This section asks one question. What strain along [001] under uniaxial stress gives Lu2S3 (Pnma) a minimum direct gap of 0.756 eV, within 0.004 eV? Runs with TM in VASP 6.6.1 settle it. These calculations start from structures relaxed beforehand with r2SCAN. The available settings are -2, -1, 0, +1 and +2 %. No others can be used.

We start at 0 %. The result is 0.736 eV. This is too low. One run does not show which way to go. So a second run is made at -2 %. It gives 0.694 eV. A straight line through the last two runs reaches the target at about +1.0 %. The nearest available setting is +1 %. It gives 0.758 eV. The value falls within the tolerance. The search took three runs in all.